Tuning the electron affinity of Cu2WS4 (single layer) by biaxial strain in its plane

At what biaxial strain in its plane is the electron affinity of Cu2WS4 (single layer) equal to 4.154 eV, within 0.010 eV? rev-vdW-DF2 calculations in CP2K 2026.2 give the answer. Runs are possible only at the following settings: 0, +1, +2 and +4 %.

A run at +1 % yields 4.208 eV. That is too high, and one run does not show which way to go. A second run at +2 % gives 4.258 eV. A linear estimate from the last two runs puts the target near -0.1 %. The closest setting, 0 %, gives 4.160 eV. Close enough to the target. Search finished after three runs.

For reference, the runs above are listed here in the order they were done.

```
strain (%)  electron affinity (eV)
1                            4.208
2                            4.258
0                            4.160
```